This search asks which of 11 point defects in crystals that contain zirconium has a change in volume per atom of 0.83 %, within 0.10 %. We calculate the change in volume per atom with r2SCAN+D3(BJ) in VASP, one candidate at a time. The following table lists the distance to the site's neighbours for each candidate, taken from earlier calculations.

| candidate | crystal structure | defect | mean distance to neighbours (Å) |
|---|---|---|---|
| ZrHf3Se3S5 | Cm | V-doped, cell of 24 atoms | 2.4865 |
| ZrHf2SeS5 | P3m1 | I-doped, cell of 36 atoms | 2.9259 |
| ZrTiSe2S2 | Pm | Cl-doped, cell of 24 atoms | 2.6648 |
| Zr2HfTe2Se2S2 | C2 | Ta-doped, cell of 27 atoms | 2.6324 |
| ZrSeS | P6_3mc | Sb-doped, cell of 24 atoms | 2.8563 |
| Zr3Se4S2 | P-3m1 | As-doped, cell of 36 atoms | 2.6588 |
| ZrNCl | R-3m | S-doped, cell of 24 atoms | 2.8489 |
| Zr2HfS6 | P-3m1 | Ti-doped, cell of 36 atoms | 2.4677 |
| ZrSe2 | CdI2 type | Lu-doped, cell of 27 atoms | 2.7633 |
| ZrCl3 | P6_3/mcm | S-doped, cell of 24 atoms | 2.4276 |
| ZrTiPt2Te8 | P2/m | 12.5% Bi | 2.7705 |

The search draws on a trend from earlier results: point defects in crystals that contain zirconium with a larger distance to the site's neighbours mostly have a larger change in volume per atom.

We start with Ti-doped Zr2HfS6, whose change in volume per atom comes out as -1.14 %. Too low, so we choose Lu-doped ZrSe2, whose distance to the site's neighbours is larger at 2.7633 Å. Its result is -0.24 %. Since the value is too low, we move to a larger distance to the site's neighbours and calculate I-doped ZrHf2SeS5 (2.9259 Å), which yields 0.89 %. The result falls within the tolerance of the target, so this crystal is the one sought, found after three runs.